This entry seeks the biaxial strain in the (0001) plane at which ScGaN2 (R-3m) has a minimum direct gap of 2.55 eV. A deviation of 0.01 eV is accepted. The runs use PBE in VASP. Only the settings -1, -0.5, 0, +0.5 and +1 % are available for runs.

A first calculation at 0 % yields 2.63 eV. The result is too high. A second point is needed to find the direction. At +0.5 % the value is 2.56 eV. This lies within the tolerance, and the search ends.